For ZrTa4C5 (R-3m), I'm looking for the strain along [0001] under uniaxial stress that gives a volume per atom of 11.573 Å³ ± 0.007 Å³, using r2SCAN in VASP. The runs are limited to the following settings: 0, +0.8, +1.6 and +2.4 %.

First run at 0 %: 11.482 Å³. Stretching a crystal usually gives it more volume. Given that the value is too low, +0.8 % is the sensible next setting, and it gives 11.526 Å³. Drawing a straight line through the last two results puts the target near +1.65 %. I ran the nearest setting, +1.6 %, and got 11.571 Å³. That meets the target of 11.573 Å³ within the tolerance. The search is finished.